### Identification of a crystal with a specified minimum direct gap among crystals of space group C222

The aim is to identify which of 8 crystals of space group C222 has a minimum direct gap of 3.67 eV within 0.08 eV. Candidates are calculated one after another with MS2 in VASP. These calculations were performed on structures that had already been relaxed at the PBEsol level.

The candidates are listed below together with their mean atomic mass, which is known beforehand.

```
candidate  mean atomic mass (u)
TiSi2O6                      22
Ge2SnO6                      40
SnC2O6                       27
Cr2MoSi6                     41
Ti2SnO6                      34
Zr2HfTiO8                    45
Si2SnO6                      30
Si2CO6                       18
```

Earlier results for crystals of space group C222 show that those with a higher mean atomic mass mostly have a smaller minimum direct gap. This is used to guide the choice of candidates.

A first calculation is made for TiSi2O6, yielding 4.66 eV.

This result is above the target, so a crystal with a higher mean atomic mass is taken next: Si2SnO6, whose mean atomic mass is 30 u. It gives 3.65 eV.

The target is thereby met within the tolerance, and this crystal is taken as the one looked for.